## Searching among crystals that contain germanium for a set value of maximum zone-centre phonon frequency without LO shift

Among 11 crystals that contain germanium, which one has a maximum zone-centre phonon frequency without LO shift of 184 cm⁻¹? The tolerance is 20 cm⁻¹. Candidates are calculated one after another with PBEsol in the unnamed plane-wave code.

Earlier calculations give the mean nearest-neighbour distance for every candidate. The following table lists them.

| candidate | structure | mean nearest-neighbour distance (Å) |
|---|---|---|
| TaNb2Ge6 | C222 | 2.655 |
| HfTi3Ge2 | I4mm | 2.662 |
| BaAlGe | P-6m2 | 2.855 |
| HfGeO4 | P6_3mc | 1.771 |
| ZrTiGe2O6 | I4mm | 1.945 |
| LiLaGe | P6_3mc | 2.801 |
| ZrTiGe | P-62m | 2.674 |
| Co2SiGe | P2_1 | 2.320 |
| SrGeSn | P-6m2 | 2.984 |
| TiTaGe2 | Amm2 | 2.698 |
| Co4Si3Ge | R3 | 2.312 |

Among crystals that contain germanium, a larger mean nearest-neighbour distance mostly goes with a lower maximum zone-centre phonon frequency without LO shift. The search uses this rule to choose the next candidate.

1. The first candidate is Co2SiGe. Its maximum zone-centre phonon frequency without LO shift comes out as 422 cm⁻¹.
2. Too high, so we move to a larger mean nearest-neighbour distance. The candidate is ZrTiGe, at 2.674 Å. The calculation yields 309 cm⁻¹.
3. This is too high. A crystal with a larger mean nearest-neighbour distance is next: LiLaGe, with 2.801 Å. It gives 403 cm⁻¹.
4. Contrary to expectation, LiLaGe moved the result away from the target. The mean nearest-neighbour distance is only a rough guide. As the value is too high, SrGeSn is calculated next, its mean nearest-neighbour distance being larger at 2.984 Å. The result is 181 cm⁻¹.

This is the crystal that was looked for. No further candidates need to be checked.